Suppose we want the strain normal to the plane of InAgCl4 (C2/m) to be 0.55 %, give or take 0.10 %. What biaxial strain in the (100) plane is needed? Calculations with PBE+D3(BJ), using VASP, will tell us. We are limited to a fixed set of settings here, namely -1.5, -0.75, +0.75 and +1.5 %, so no other values can be chosen.

Starting at -1.5 %, we obtain 1.20 %. So far the value is too high. Since a crystal that is stretched in a plane usually gets thinner across it, the next setting to try is +0.75 %, which gives -0.59 %.

A linear estimate from the last two runs points to about -0.68 %. The nearest setting we can use is -0.75 %, and it gives 0.60 %. That is close enough to the target of 0.55 %, and we can stop.